The question was at which share of Cd replaced by Zn the mean nearest-neighbour distance of Cd5SeS4 (Imm2) reaches 2.4274 Å, to within 0.0100 Å. I've tried to answer it with PBE calculations in SIESTA 5.4.2. The set-up only allows runs at 0, 20, 60, 80 and 100 %, so I can't check any intermediate values.

A first calculation at 100 % came out at 2.3802 Å. The opening run took the setting at one limit of the range and fell short. Every remaining candidate therefore lay on one side, and 60 % came next, giving 2.4261 Å. That falls within the tolerance, so no further runs were needed.